The question here is simple: which biaxial strain in the (0001) plane gives ZrSiC2 (P3m1) a band gap of 0.800 eV, to within 0.006 eV? We answer it step by step with PBEsol calculations in VASP. Runs are possible at -1.6, -0.8, 0, +0.8 and +1.6 %, and at no other settings in between or beyond these.

The first run, at 0 %, gives 0.832 eV. This is above the target. To see which way to move, we need a second run, so we try +1.6 % and get 0.899 eV. Fitting a straight line to the last two runs puts the target at about −0.76 %. Running at the nearest available setting, −0.8 %, we obtain 0.801 eV. The result is close enough to the target value of 0.800 eV, so no further runs are needed.

The table below lists every run described above, in the order in which they were carried out.

```
strain (%)	band gap (eV)
0	0.832
1.6	0.899
-0.8	0.801
```